This study seeks the biaxial strain in the (001) plane that brings the mean nearest-neighbour distance of PtS (P4_2/mmc) to 2.3213 Å, within 0.0010 Å, by means of PBE calculations with CP2K 2026.2. Calculations could be carried out only at -4.5, -3, -1.5 and 0 %.

A first calculation is made at 0 %, giving 2.3380 Å. The value obtained so far is too high. Since stretching a crystal usually moves its atoms apart, the next run used -1.5 %, which gave 2.3306 Å. A linear estimate based on the last two runs places the target near -3.4 %. The closest available setting is -3 %, which yields 2.3242 Å. The result approached the target without attaining it, and the next setting, -4.5 %, lies further on. It returns 2.3192 Å. No available setting meets the target of 2.3213 Å within the tolerance. The adjacent settings -4.5 % and -3 % bracket it, and the nearer result is that of -4.5 %, namely 2.3192 Å. A straight line between the two results would reach the target near -3.9 %.